Tuning the band gap of Al2BAs3 (Imm2) by thickness of a film with (010) faces

We look for the thickness of a film with (010) faces that brings the band gap of Al2BAs3 (Imm2) to 0.851 eV, to within 0.002 eV, calculating with r2SCAN in VASP 6.6.1. The settings available for the runs were 5.7, 11.4, 17.1 and 22.8 Å, and no others.

Our first run is at 11.4 Å, and it comes out at 0.847 eV. This is too low, but a single point does not show the direction, so we make a second run at 17.1 Å. The result is 0.851 eV. The result is within the tolerance, so the search is complete after two runs in total.